Maximum zone-centre phonon frequency without LO shift of BaSrTi2O6 (R3m) as a function of biaxial strain in the (0001) plane

Calculations with PBEsol in VASP are used to find the biaxial strain in the (0001) plane at which BaSrTi2O6 (R3m) attains a maximum zone-centre phonon frequency without LO shift of 779 cm⁻¹, to within 3 cm⁻¹. Runs can be carried out at -2, -1, 0, +1 and +2 %, and at no other setting.

The opening run is made at 0 % and gives 793 cm⁻¹. The value is above the target, but one result cannot show how the setting should change. A second run at +1 % gives 780 cm⁻¹. The result therefore matches the target of 779 cm⁻¹ within the tolerance, and no further runs are needed.